Target mean nearest-neighbour distance for BaSn3Pb2O9 (P4/mmm): a search over biaxial strain in the (001) plane

At which biaxial strain in the (001) plane does the mean nearest-neighbour distance of BaSn3Pb2O9 (P4/mmm) reach 2.2469 Å, within 0.0008 Å? I answer this with MACE-MPA-0 calculations in MACE. Available settings: 0, +1, +2 and +3 %. Calculations at other settings are not possible.

At 0 %, the result is 2.2367 Å. So far the result is too low. Because stretching a crystal usually moves its atoms apart, the next run used +2 %. It gives 2.2467 Å. This run, at +2 % with 2.2467 Å, meets the target. I stop here after two runs.